Among 10 lead-doped crystals, one with a substitution energy of 7.686 eV within 0.300 eV is searched for. Each candidate is calculated in turn with PBE using the unnamed code. Earlier calculations give the following values of distance to the site's neighbours for the candidates.

```
candidate   crystal structure                      defect  mean distance to neighbours (Å)
Li5Al4                   C2/m  Pb-doped, cell of 72 atoms                             3.02
ScPO4                     I-4  Pb-doped, cell of 24 atoms                             2.27
Sc6In2CN                Fm-3m  Pb-doped, cell of 40 atoms                             3.21
GaCuSiO4                   Cc  Pb-doped, cell of 42 atoms                             2.39
Al2In6AsN7                 Cm  Pb-doped, cell of 32 atoms                             2.33
Ti2TaVSi4                Pmm2  Pb-doped, cell of 32 atoms                             2.96
Mg2AgPd                P4/mmm  Pb-doped, cell of 32 atoms                             3.14
GaN               zinc blende  Pb-doped, cell of 54 atoms                             2.21
AlGaB4N6                   Cm  Pb-doped, cell of 72 atoms                             2.11
InAlN2                  I-42d  Pb-doped, cell of 32 atoms                             2.30
```

In choosing among the candidates, use is made of the observation that, for lead-doped crystals, a larger distance to the site's neighbours mostly goes with a lower substitution energy.

The search starts with Pb-doped Sc6In2CN, for which 0.061 eV is obtained. The result is too low. Pb-doped ScPO4, whose distance to the site's neighbours is smaller at 2.27 Å, follows and gives 7.560 eV. With two runs made in total, this crystal is identified as the one sought.